Which of 10 crystals of two elements has a phonon-limited resistivity at 300 K of 40.3 μΩ cm within 1.0 μΩ cm? The phonon-limited resistivity at 300 K is calculated with PBEsol in the unnamed code, one candidate at a time. Previously calculated Drude plasma energies of the candidates are given in the table below.

```
candidate	structure	Drude plasma energy (eV)
RuO2	rutile	3.650
TiIr3	Cu3Au type	6.141
Ga2Au	antifluorite	7.641
IrRu	R-3m	9.944
LaGa2	I4_1/amd	3.773
NbRe2	CdI2 type	8.375
IrSn	NiAs type	6.282
NbMo3	P4/mmm	7.748
NbMo2	P-3m1	8.169
W3Mo2	I4/mmm	7.822
```

Since earlier results for crystals of two elements show that a higher Drude plasma energy mostly goes with a lower phonon-limited resistivity at 300 K, the choice follows this trend.

The first candidate, NbRe2, gives 15.7 μΩ cm.

Being too low, the result calls for a lower Drude plasma energy. IrSn, with 6.282 eV, gives 9.6 μΩ cm.

Contrary to the rule of thumb, the result moved away from the target with IrSn. Factors other than the Drude plasma energy play a role, and we go on. Since the result is too low, we turn to a lower Drude plasma energy and take RuO2 (3.650 eV). It gives 39.6 μΩ cm.

This crystal matches the target of 40.3 μΩ cm within tolerance and is the one sought, found after three runs.